To find which of 13 crystals that contain bromine has an effective hole mass of 0.99 mₑ within 0.04 mₑ, candidates are calculated one at a time with LDA in CP2K 2026.2. Earlier calculations give the band gap of each candidate, as listed below.

| candidate | structure | band gap (eV) |
|---|---|---|
| Rb2Sn2BrCl5 | Cmmm | 0.4 |
| KTlBr2 | P-3m1 | 2.9 |
| Rb2CaSnBrCl5 | Amm2 | 2.5 |
| ZrBrN | Pmmn | 1.7 |
| NaBr | rock salt | 4.1 |
| MgZnI2Br2 | Pmm2 | 2.1 |
| NaBrF | I4/mmm | 0.5 |
| ZnCd2Br4F2 | Pmmm | 1.5 |
| Na5BrCl4 | R-3m | 4.1 |
| Ti2BrN2Cl | Pmm2 | 0.5 |
| In2IBr | Amm2 | 0.7 |
| RbKIBr | R3m | 3.7 |
| RbKAl2Br8 | Cmmm | 2.3 |

Among crystals that contain bromine, a larger band gap has mostly gone with a larger effective hole mass in earlier results, and the search uses this as a guide.

First, RbKAl2Br8 is calculated. Its effective hole mass is 2.46 mₑ. That is too high, so a crystal with a smaller band gap comes next: Rb2Sn2BrCl5, whose band gap is 0.4 eV. It gives 0.05 mₑ. By a linear estimate from the last two results, the target lies near a band gap of 1.1 eV. The closest remaining candidate is ZnCd2Br4F2 (1.5 eV), which gives 1.01 mₑ. Since the value is within the tolerance, this crystal is the answer, and no further crystals need to be checked.